Finding the pressure at which Ba3Ti2SnO9 (P4/mmm) attains a chosen volume per atom

Using WC in SIESTA 5.4.2, I searched for the pressure at which the calculated volume per atom of Ba3Ti2SnO9 (P4/mmm) equals 12.6 Å³ to within 0.1 Å³. Calculations can be carried out only at the following settings: 0, 4, 8 and 16 GPa.

I began at 4 GPa and obtained 12.9 Å³. Given that pressure lowers the volume per atom, and that the value so far was too high, the appropriate next setting was 8 GPa. At this setting I found 12.6 Å³. This is close enough to 12.6 Å³ to fall within the tolerance, so no further runs were needed.